Using PET-OMAD-S in UPET, we seek the pressure for which the mean nearest-neighbour distance of GaInN2 (P3m1) comes to 2.00 Å, allowing a tolerance of 0.01 Å. Runs were possible at 0, 3, 6 and 9 GPa and at no other settings, which limits the question to these points.

The first run, at 6 GPa, gives 1.97 Å. The value so far was too low. Because pressure usually brings the atoms closer together, the next run used 3 GPa, which gave 1.98 Å. The direction was right, the distance not yet sufficient, so the next run at 0 GPa gives 2.00 Å. This lies within the tolerance, so the search ends here.